**Search over strain along [11-20] under uniaxial stress for the transverse strain of NiSnAs2 (R3m)**

This search looks for the strain along [11-20] under uniaxial stress at which the transverse strain of NiSnAs2 (R3m) comes to -0.4 %, to within 0.1 %. PBE calculations, run in CP2K. The available settings are -2, -1, +1 and +2 %, and no others can be run.

First run at -2 % gives 0.8 %. As a crystal that is stretched in one direction usually shrinks across it, a value that is too high calls for a step toward +1 %. That run gives -0.4 %. Close enough to the target of -0.4 %. Search finished.